We look for a crystal with a minimum direct gap of 0.38 eV, give or take 0.07 eV, among 12 crystals of space group Imm2 that contain sulfur. The minimum direct gap is computed for one candidate after another, with PBEsol in VASP. Earlier calculations give the formation energy of each candidate, listed below.

```
candidate,formation energy (eV/atom)
Zn3TeSeS,-0.588
GaInTeS2,-0.508
Mg7Se6S,-1.240
Zn2BeSe2S,-0.742
ZnCd2S3,-0.676
Ga2Se2S,-0.594
Cd5TeSe2S2,-0.533
MgCd4Se4S,-0.711
ZnCd2Hg2S5,-0.466
In2Se2S,-0.492
Cd5TeSeS3,-0.540
Al2Se2S,-0.879
```

Earlier results for crystals of space group Imm2 that contain sulfur show that those with a higher formation energy mostly have a smaller minimum direct gap, which helps choose where to look next.

First up is Cd5TeSe2S2, with a minimum direct gap of 0.26 eV.

Below the target. Zn3TeSeS has a lower formation energy, -0.588 eV/atom, and gives 1.04 eV.

Drawing a straight line through the last two points, the target should sit at a formation energy near -0.541 eV/atom. The closest remaining candidate is Cd5TeSeS3 at -0.540 eV/atom, which gives 0.44 eV.

The calculation for Cd5TeSeS3 gives 0.44 eV and meets the target. The search took three runs.